## SiO2 (P3_121): setting the volume per atom by pressure

Our goal here: a volume per atom of 10.70 Å³ for SiO2 (P3_121), within 0.10 Å³, by choosing the right pressure. All runs are done with non-SCC DFTB in DFTB+ 25.1. Calculations are limited to this set: 0, 3, 6 and 9 GPa.

The first run, at 0 GPa, gives 12.30 Å³. The result so far is too high. Since pressure lowers the volume per atom, the next run uses 6 GPa, which gives 10.68 Å³. This value is close enough to the target, and we stop after two runs.